Runs with G0W0@PBE in ABINIT search for the pressure that brings the band gap of KI (NiAs type) to 5.95 eV, within 0.01 eV. Geometries were taken from PBE relaxations done before these calculations. Runs are possible only at 0, 1, 2 and 3 GPa.

Starting at 0 GPa yields 5.84 eV. Already at an end of the range, the first run gave a value that is too low. That leaves settings on one side only. Next is 2 GPa, which gives 6.03 eV. Drawing a straight line through the last two results puts the target at about 1.2 GPa. The run at 1 GPa, the nearest setting, gives 5.94 eV. This lies within the tolerance. Done in three runs.